Runs with MACE-MPA-0 in MACE were used to locate the pressure at which the lattice parameter a of ZrNbV2Si4 (Pmm2) equals 3.5914 Å to within 0.0050 Å. Only 0, 4, 8 and 12 GPa are available as settings for the runs.

I started at 0 GPa, which gives 3.6431 Å.

So far the value is too high. The next setting follows from the fact that pressure usually shortens the lattice parameters, which points to 4 GPa. Its result is 3.6062 Å.

The last step went the right way but not far enough, so the next run is at 8 GPa, further along. It gives 3.5807 Å.

There is no setting between 4 GPa and 8 GPa, and the target of 3.5914 Å sits between their results without either being within the tolerance. The closest is 8 GPa, giving 3.5807 Å. A linear estimate for the target is about 6.3 GPa.